Among 9 crystals that contain gallium, we look for one with a transverse speed of sound of 3.10 km/s, within 0.06 km/s. The transverse speed of sound is calculated for one candidate at a time with PET-OMat-S in UPET.

The mean atomic mass needs no new calculation, since it is known for every candidate. Here it is.

```
candidate            mean atomic mass (u)
CaGa2C2 (P2/m)                         41
Ga5Sb4As (R3m)                         91
Ga7As3P4 (R3m)                         60
Ta6GaPb (Pm-3)                        170
Ga7Sb4P3 (R3m)                         76
GaNi2Sb (Pmn2_1)                       77
AlGa2InSb4 (Cm)                        96
Sc3Al3Ga2Ru (P-62m)                    51
AlGa5Sb2As4 (P1)                       77
```

Among crystals that contain gallium, a higher mean atomic mass has mostly gone together with a lower transverse speed of sound in earlier results, and the search makes use of this.

1. For AlGa5Sb2As4, tried first, the transverse speed of sound is 2.66 km/s.
2. To bring the value up toward the target, we take Sc3Al3Ga2Ru, with a lower mean atomic mass of 51 u. Its result is 3.45 km/s.
3. A straight line through the last two results puts the target at a mean atomic mass of about 63 u. Of the candidates left, Ga7As3P4 comes nearest (60 u), and it gives 3.12 km/s.

With this, the target of 3.10 km/s is met within the tolerance, and the search among the crystals is over.